The task is to find, among 12 crystals with the zinc-blende structure, one whose lattice parameter a is 4.75 Å, within 0.09 Å. I calculate candidates one by one with SevenNet-0 in SevenNet 0.13.0. For each candidate, the mean atomic mass is already known. The table gives it.

| candidate | mean atomic mass (u) |
|---|---|
| AlAs | 51.0 |
| GaSi | 48.9 |
| TiGe | 60.2 |
| ErAs | 121.1 |
| ScN | 29.5 |
| BN | 12.4 |
| LaAs | 106.9 |
| CuSe | 71.3 |
| PtSi | 111.6 |
| HgTe | 164.1 |
| SiC | 20.0 |
| ZnTe | 96.5 |

Among crystals with the zinc-blende structure, a higher mean atomic mass mostly goes with a larger lattice parameter a, according to earlier results. That guides which candidate I try.

My first calculation is for GaSi and gives 5.63 Å. Since the result lies above the target, I pick BN, whose mean atomic mass is lower at 12.4 u. It gives 3.62 Å. A straight line through the last two results puts the target at a mean atomic mass of about 32.9 u. Of the crystals left, ScN comes nearest (29.5 u), and it gives 4.90 Å. Going by a straight line through the last two results, the target lies near a mean atomic mass of 27.5 u. The closest remaining candidate is SiC, at 20.0 u, which gives 4.38 Å. The search stops here. Going by the results and the rule that guides the search, the crystal we want has a mean atomic mass from 20.0 u to 29.5 u. No remaining candidate falls there, and the nearest value I find is 4.90 Å, for ScN.